## Finding the strain along [001] under uniaxial stress for a set volume per atom in Al4Ga3InN8 (Cm)

The search varies the strain along [001] under uniaxial stress until the volume per atom of Al4Ga3InN8 (Cm) matches 11.423 Å³ within 0.004 Å³, using PET-OMAD-S in UPET 0.3.1. Runs are possible at 0, +0.5, +1 and +1.5 % only.

The initial setting is 0 %, and the result is 11.399 Å³. The value so far is too low. Since stretching a crystal usually gives it more volume, the search moves to +1 %, which gives 11.452 Å³.

By a linear estimate from the last two runs, the target lies at about +0.45 %. At the nearest setting, +0.5 %, the result is 11.425 Å³. The value falls within the tolerance of the target, which ends the search.